The question addressed here is what thickness of a film with (001) faces gives AgCl (rock salt) a mean nearest-neighbour distance of 2.6988 Å, within 0.0030 Å. It is answered by a sequence of PBEsol calculations in SIESTA. Calculations are available only at the following settings: 5.4, 10.9, 16.3 and 21.8 Å.

The initial setting is 5.4 Å, and the corresponding result is 2.6427 Å.

At the extreme setting used first, the value was too low. This leaves only the settings on one side to be tried. The run at 16.3 Å gives 2.7007 Å. This lies within the tolerance around the target of 2.6988 Å, and the search ends after two runs.